The thickness of a film with (110) faces at which the band gap of LiCl (rock salt) equals 4.92 eV, to within 0.03 eV, is found by calculations in GPAW with LDA. Admissible settings: 5.4, 9, 12.6 and 16.1 Å. No intermediate values can be computed.

The search begins at 5.4 Å, where the value is 4.51 eV.

The first run, made at the end of the available range, gave too low a value. This leaves the settings on one side only. Of these, 9 Å is next, and it yields 4.92 eV.

The result lies within the tolerance, and the search stops here, after two runs.